A search over the strain along [001] under uniaxial stress for a target band gap of Si2GeO6 (C222)

Using GPAW at the GLLB-SC level, I search for the strain along [001] under uniaxial stress that brings the band gap of Si2GeO6 (C222) to 8.112 eV, with a tolerance of 0.010 eV. The geometries come from an earlier relaxation with LDA, not from the method used for the properties. For this question I was limited to -1.5, 0, +1.5 and +3 %.

At 0 %, the first calculation yields 8.283 eV. This is too high, and a single run does not show which direction to take, so I run a second calculation at +1.5 %. It gives 8.205 eV. The last two runs, joined by a straight line, put the target at roughly +3.3 %. At +3 %, the nearest available setting, I find 8.105 eV. The result agrees with 8.112 eV within the tolerance, which concluded the search. In total I made three runs.